The aim of this series of runs is to find the biaxial strain in the (0001) plane at which the maximum atomic spin moment of AlCo (R-3m) reaches 0.704 μB, within 0.006 μB. Each run is a PBEsol calculation in Quantum ESPRESSO 7.5. Runs can be carried out at -2, -1, 0, +1 and +2 % and at no other settings.

At -1 %, the starting point, the calculation yields 0.680 μB. Being too low, this first value calls for a second run to find the direction. At -2 % the result is 0.612 μB. The last step went the wrong way, so the next run is made on the other side, at 0 %, and gives 0.703 μB. This meets the target of 0.704 μB within the tolerance, and the search stopped after three runs in total.